At which biaxial strain in the (110) plane does the volume per atom of HfC (rock salt) reach 12.62 Å³, within 0.06 Å³? This is answered here by calculations with PBE in GPAW. Calculations are available only at the following settings: -3, -1.5, 0, +1.5 and +3 %.

We begin at +3 %, where the calculation gives 13.20 Å³. Because stretching a crystal usually gives it more volume, a result that is too high tells us which side to search on. The next run uses +1.5 % and gives 12.91 Å³. A straight line through the last two runs reaches the target at about 0.0 %. The nearest available setting is 0 %, which gives 12.62 Å³. This meets the target within the tolerance, and the search stops after three runs.